The aim is to find the strain along [001] under uniaxial stress at which HfC (zinc blende) has a minimum direct gap of 0.163 eV, within 0.001 eV. Each run is a PBEsol calculation in GPAW. The choice of setting is restricted to -1.5, 0, +1.5 and +3 %.

At 0 %, the result is 0.185 eV.

This is above the target. One run does not show which way to go, so a second run is made at -1.5 %. It gives 0.250 eV.

That moved away from the target. The next run is on the other side, at +3 %, and gives 0.160 eV.

Next is +1.5 %, between 0 % and +3 %, whose results enclose the target. It gives 0.165 eV.

+1.5 % and +3 % are adjacent and their results straddle 0.163 eV. Neither is close enough. +1.5 % gives the smaller deviation, with 0.165 eV. On a straight line, 0.163 eV would be reached at about +2.1 %.

The following table gives all runs in the order in which they were carried out.

\begin{tabular}{lr}
\hline
strain (\%) & minimum direct gap (eV) \\
\hline
0 & 0.185 \\
-1.5 & 0.250 \\
3 & 0.160 \\
1.5 & 0.165 \\
\hline
\end{tabular}